This search goes through 8 elemental crystals to find one whose c-axis thermal expansion coefficient at 300 K is 18.1 ×10⁻⁶/K, within 0.7 ×10⁻⁶/K. Candidates are run one at a time with PBEsol in Quantum ESPRESSO.

The following table gives the shear modulus for each candidate, as obtained in earlier calculations.

```
candidate  structure  shear modulus (GPa)
Ag          P6_3/mmc                35.79
Zr            P6/mmm                45.57
La          P6_3/mmc                18.74
Ir               hcp               161.74
Si          P6_3/mmc                60.70
Sr               hcp                 6.65
Tc               hcp               153.93
Ba               hcp                 3.17
```

Among elemental crystals, a higher shear modulus has mostly gone with a smaller c-axis thermal expansion coefficient at 300 K in earlier results, and the search uses this to choose the next candidate.

1. For the first candidate, Ir, the calculation gives 6.7 ×10⁻⁶/K.
2. Since the value is too low, we pick Si, whose shear modulus is lower at 60.70 GPa. The calculation gives 2.4 ×10⁻⁶/K.
3. Against the rule of thumb, Si takes us further from the target. Clearly other factors matter besides the shear modulus, so the search continues. Since the value is too low, we pick Ba, whose shear modulus is lower at 3.17 GPa. The calculation gives 18.4 ×10⁻⁶/K.

This is the crystal the search was looking for.